# A search among films that contain oxygen for a chosen electron affinity

Calculations in GPAW with PBEsol+D3 give the electron affinity of one candidate at a time. The search covers 10 films that contain oxygen. The target is 4.201 eV, within 0.200 eV. All structures come from an earlier relaxation with PBE. Below is the band gap of each candidate, taken from earlier calculations.

| candidate | crystal structure | film | band gap (eV) |
|---|---|---|---|
| GeO2(001) | Pa-3 | 9.5 Å | 1.96 |
| InCuO2(11-20) | R-3m | 10.1 Å | 0.20 |
| ZnSnO3(001) | C2/m | 18.0 Å | 1.11 |
| Li2O(111) | antifluorite | 13.4 Å | 3.02 |
| LiAlO2(001) | P4_12_12 | 6.3 Å | 3.80 |
| LiO(11-20) | P6_3/mmc | 7.9 Å | 1.83 |
| SnSiO4(010) | Cmmm | 6.5 Å | 1.55 |
| SiGeO4(001) | P2_1/c | 7.1 Å | 2.93 |
| Al2O3(0001) | R-3c | 8.7 Å | 4.70 |
| SiO2(110) | C222_1 | 4.4 Å | 5.79 |

Earlier results for films that contain oxygen show a trend. Those with a larger band gap mostly have a smaller electron affinity. This guides the choice.

Candidate one is SiO2(110). Its calculated electron affinity is 2.308 eV.

This falls short. A smaller band gap should help, so LiAlO2(001) is tried. Its band gap is 3.80 eV, its result 2.541 eV.

Below target, so the search turns to a smaller band gap. GeO2(001) has 1.96 eV and gives 5.610 eV.

The linear estimate is a band gap of about 2.80 eV. Nearest among the rest is SiGeO4(001), with 2.93 eV. Its result is 4.081 eV.

The result matches 4.201 eV within the tolerance. The search among the crystals stops here.